For Ti (P6/mmm), the surface energy should reach 1.628 J/m², within 0.002 J/m². The thickness of a film with (10-10) faces needed is found with SevenNet-l3i5 in SevenNet. Calculations are available only at 6.6, 10.6, 14.5 and 18.5 Å.

The first result, at 6.6 Å, is 1.725 J/m². At the first setting, which lies at one end of those available, the value is too high. It follows that the next candidate is 10.6 Å. This run gives 1.641 J/m². Since the last step fell short, the search moves on to 18.5 Å, which gives 1.627 J/m². The search therefore ends, since the result is within the tolerance.